Goal: find the biaxial strain in the (001) plane at which TiSiN2O (P2_1) has a mean nearest-neighbour distance of 1.737 Å, give or take 0.001 Å. Method: PET-OMat-S in UPET. Calculations were possible at 0, +1.5, +3 and +4.5 %, and at no other settings.

Starting point 0 %, result 1.719 Å. Stretching a crystal usually moves its atoms apart. Given that the value is too low, +1.5 % is the sensible next setting, and it gives 1.724 Å. The last two runs, joined by a straight line, hit the target at roughly +5.4 %. +4.5 % is the nearest setting I can use, and it gives 1.738 Å. That meets the target of 1.737 Å within the tolerance. The search is finished.